Among 8 sheets that contain bismuth, the aim is to find one whose ionisation energy equals 5.55 eV to within 0.06 eV. Candidates are calculated one after another with RPBE+D3 in VASP. Earlier calculations provide the band gap for all candidates. These values are collected below.

| candidate | form | band gap (eV) |
|---|---|---|
| Bi2Sb2Te3Se3 | single layer | 0.745 |
| Bi2Te3 | parallel, Te over a deeper Te | 0.674 |
| BiSbTeSe2 | single layer | 0.902 |
| Bi2Sb2Te3S3 | single layer | 0.741 |
| AgBiCl4 | single layer | 2.029 |
| BiSbTe3 | single layer | 0.805 |
| LiBiCl4 | single layer | 2.991 |
| Bi2Sb2Te3SeS2 | single layer | 0.699 |

Within sheets that contain bismuth, earlier results link a larger band gap to a higher ionisation energy in most cases. The candidates are chosen accordingly.

For Bi2Sb2Te3S3, the first candidate, the calculation gives 5.32 eV.

This result is too low, so the next candidate has a larger band gap: BiSbTeSe2, with 0.902 eV. It gives 5.56 eV.

This crystal matches the target 5.55 eV, so the search stops here after two runs.